Finding the strain along [111] under uniaxial stress at which SrTiO3 (cubic perovskite) reaches a chosen minimum direct gap

The task is to find the strain along [111] under uniaxial stress at which SrTiO3 (cubic perovskite) has a minimum direct gap of 2.583 eV, to within 0.006 eV, using calculations with r2SCAN in VASP. The crystal structures used here had been relaxed beforehand with PBEsol. For this task, the runs have been set up at 0, +0.8, +1.6 and +2.4 % and at no other settings.

A first run at 0 % gives a value of 2.621 eV. Since the first run already sat at an end of the range and came out too high, the search can only move the other way. +0.8 % gives 2.584 eV. This lies within the tolerance of the target, so the search ends here.